Out of 12 crystals of space group C2/m, we want one whose volume per atom comes to 27.086 Å³, with a tolerance of 0.700 Å³. The volume per atom is computed with PET-MAD-S 1.6 in UPET, one candidate after another. The table below lists the mean atomic mass of each candidate, which is already known.

| candidate | mean atomic mass (u) |
|---|---|
| Ti2NbVN4 | 36.95 |
| Zn2As2O7 | 35.69 |
| BaW2Se6 | 108.76 |
| Ba2Bi2Se3O2 | 106.84 |
| ZrTiNb2N4 | 47.62 |
| Rb6Br5Cl | 78.98 |
| Ti2WMoC4 | 52.95 |
| In2Sn | 116.12 |
| Zr2HfTiN4 | 58.10 |
| ZrTa2C3 | 81.53 |
| Cd5HgO6 | 71.55 |
| Nb2WMo2 | 112.31 |

For crystals of space group C2/m, earlier results suggest that the mean atomic mass and the volume per atom rise together: a higher mean atomic mass mostly means a larger volume per atom. The choice of candidate follows this rule.

For Zr2HfTiN4, the first crystal we try, the result is 11.418 Å³. Since the result is too low, the next candidate should have a higher mean atomic mass. We take Nb2WMo2 (112.31 u) and get 16.673 Å³. Too low. We pick In2Sn, whose mean atomic mass is higher at 116.12 u, and obtain 26.424 Å³. This crystal meets the target of 27.086 Å³ within the tolerance, so we stop after three runs.